Our task is to find a crystal. It should have a maximum zone-centre phonon frequency without LO shift of 271.78 cm⁻¹, within 20.00 cm⁻¹. The candidates are 15 crystals that contain titanium, and we calculate them one by one with MACE-MPA-0 in MACE 0.3.16.

The next table shows one known value per candidate. It is the mean nearest-neighbour distance, taken from earlier calculations.

```
candidate            mean nearest-neighbour distance (Å)
TiTaPb2O6 (Fm-3m)                                 2.1885
HfTi2IrSi4 (Pm)                                   2.4860
SrCaTiSnO6 (Pmmm)                                 2.1388
TiCu (R-3m)                                       2.7283
TiMo3N4 (R-3m)                                    2.1538
TiZnCo6C2 (P4/mmm)                                2.0178
TiAl2Mo3C2 (P3m1)                                 2.2693
TiTaTe2Se2 (Pm)                                   2.6407
Sc4TiPN4 (Cm)                                     2.1930
TiNbNO3 (P2_1)                                    1.9824
Ti12TlSnPb2 (P-6m2)                               2.9106
TiTaVSi6 (P2)                                     2.5187
Ti3MoGe4 (R3)                                     2.5958
Ti4In2SiO (P-3m1)                                 2.4610
Ca2TiPbO6 (Fm-3m)                                 2.1508
```

Here is a useful pattern from earlier results. Among crystals that contain titanium, the maximum zone-centre phonon frequency without LO shift is mostly lower when the mean nearest-neighbour distance is larger. This guides the search.

Let us begin with Ti4In2SiO. Its maximum zone-centre phonon frequency without LO shift is 363.67 cm⁻¹. The value lies above the target. The next candidate should have a larger mean nearest-neighbour distance. Ti3MoGe4 has 2.5958 Å, and it gives 281.07 cm⁻¹. This crystal is the one we wanted. The search ends after two runs.